## Screening of crystals that contain oxygen by elastic constant C12

The task is to find a crystal with an elastic constant C12 of 75.2 GPa, within 4.0 GPa, among 11 crystals that contain oxygen. Calculations run one by one with AM05 in SIESTA 5.4.2.

Table of volumes per atom, one per candidate, from earlier calculations:

\begin{tabular}{lrr}
\hline
candidate & structure & volume per atom (Å³) \\
\hline
Li2TaSbO6 & R-3 & 10.8 \\
SrTiO3 & cubic perovskite & 11.9 \\
Ba2TaAlO6 & Fm-3m & 12.7 \\
SiCO4 & F-43m & 13.6 \\
ZnIn2O4 & spinel & 13.0 \\
RbIO4 & F-43m & 25.3 \\
CaO & rock salt & 13.7 \\
BaNbO3 & cubic perovskite & 13.6 \\
InCuO2 & R-3m & 13.9 \\
BBiO4 & I-4 & 13.7 \\
CsLiWO4 & F-43m & 21.5 \\
\hline
\end{tabular}

Guide for this search: among crystals that contain oxygen, those with a larger volume per atom mostly have a lower elastic constant C12. This comes from earlier results.

The first candidate is SiCO4. Its elastic constant C12 comes out as 147.3 GPa. That is too high. Next comes a crystal with a larger volume per atom: CsLiWO4, at 21.5 Å³. It gives 35.9 GPa. The value is too low, so the search moves to a smaller volume per atom. InCuO2 has 13.9 Å³, and its result is 73.0 GPa. This crystal fits. The search is complete after three runs.